The strain normal to the plane of ZnI2O6 (P2_1) as a function of the biaxial strain in the (001) plane

Using UPET with PET-MAD-S 1.6, we search for the biaxial strain in the (001) plane at which the strain normal to the plane of ZnI2O6 (P2_1) comes to 0.635 % within 0.100 %. The calculations are limited to a fixed set of settings, namely -1.5, -0.75, +0.75 and +1.5 %.

Our first run is at +1.5 % and gives -1.100 %.

So far the value is too low. Since a crystal that is stretched in a plane usually gets thinner across it, the next run moves to the side that this points to, with +0.75 %, and gives -0.557 %.

A linear estimate through the two most recent results points to about -0.90 %. At -0.75 %, the nearest setting available, we get 0.582 %.

Since this lies within the tolerance, no further runs are needed.